Strain along [100] under uniaxial stress needed for a chosen density in Ba2TiSnO6 (P4/mmm)

For Ba2TiSnO6 (P4/mmm), I need the strain along [100] under uniaxial stress that brings the density to 6.42 g/cm³, within 0.01 g/cm³. The runs use PET-OMat-S in UPET. Only 0, +1, +2 and +3 % can be computed, so I stay with those.

I begin with +3 % and get 6.31 g/cm³.

The value so far is too low. Since stretching a crystal usually lowers its density, I moved to +1 %, which gave 6.38 g/cm³.

Drawing a straight line through the last two results, I expect the target at about −0.1 %. At 0 %, the nearest setting, the result is 6.41 g/cm³.

That meets the target: 0 %, with 6.41 g/cm³.